This section searches 11 crystals of space group Pmm2 for one with a minimum direct gap of 2.47 eV, within 0.07 eV, calculating one candidate at a time with PBEsol+U in SIESTA. The crystal structures were relaxed with PBEsol before these calculations.

Already available for all candidates is the mean atomic mass, listed here.

| candidate | mean atomic mass (u) |
|---|---|
| BaTi2PbO6 | 54 |
| BaCaTi2O6 | 37 |
| ZrSnPb2O6 | 72 |
| KScTi2O6 | 28 |
| KLaTi2O6 | 37 |
| TiSnPb2O6 | 68 |
| HfTiSn2O6 | 56 |
| Ba2HfTiO6 | 60 |
| KTi2AlO6 | 26 |
| BaTi2SnO6 | 45 |
| BaSrTi2O6 | 42 |

In earlier results for crystals of space group Pmm2, those with a higher mean atomic mass were mostly the ones with a smaller minimum direct gap. This is used to pick the next candidate.

First comes HfTiSn2O6, whose minimum direct gap comes out as 1.86 eV.

The next candidate, BaTi2SnO6, has a lower mean atomic mass (45 u), as the last result was too low. It gives 1.54 eV.

For BaTi2SnO6, the value moved the wrong way despite the mean atomic mass, which shows that the mean atomic mass does not decide everything. The search continues from here. With the value below the target, KScTi2O6 is tried next for its lower mean atomic mass of 28 u. The result is 3.55 eV.

The next candidate, BaSrTi2O6, has a higher mean atomic mass (42 u), as the last result was too high. It gives 2.42 eV.

Since the result falls within the tolerance of the target, this crystal is the answer and the search ends.